**Tuning the density of InAg2Au (Heusler) by pressure**

At which pressure does the density of InAg2Au (Heusler) come to 11.9 g/cm³, within 0.1 g/cm³? I settle this with PBE calculations in VASP. I can run the calculations only at the following settings: 0, 3, 6 and 12 GPa.

Run 1 is at 0 GPa. It gives 11.5 g/cm³. The result so far is too low. Since pressure raises the density, I move to 6 GPa, which gives 12.2 g/cm³. Drawing a straight line through the last two runs puts the target at roughly 3.4 GPa. I take 3 GPa, the nearest available, and get 11.9 g/cm³. This is within the tolerance, so I stop here.